At which biaxial strain in the (010) plane does the mean nearest-neighbour distance of GaInN2 (Cm) reach 1.9782 Å, within 0.0009 Å? Calculations with PBEsol in VASP answer this. Only the values -2.25, -1.5, -0.75 and 0 % can be sampled in the calculations.

At 0 %, the first run gives 1.9964 Å. The value is too high at this point. We moved to -0.75 %, since stretching a crystal usually moves its atoms apart. The new value is 1.9901 Å. The last two runs, joined by a straight line, point to about -2.17 %. At -2.25 %, the nearest available setting, the result is 1.9788 Å. The result is within the tolerance, so the search stops. In total we made three runs.

The runs are collected in the table that follows, in the order they were carried out.

```
strain (%)  mean nearest-neighbour distance (Å)
0                                        1.9964
-0.75                                    1.9901
-2.25                                    1.9788
```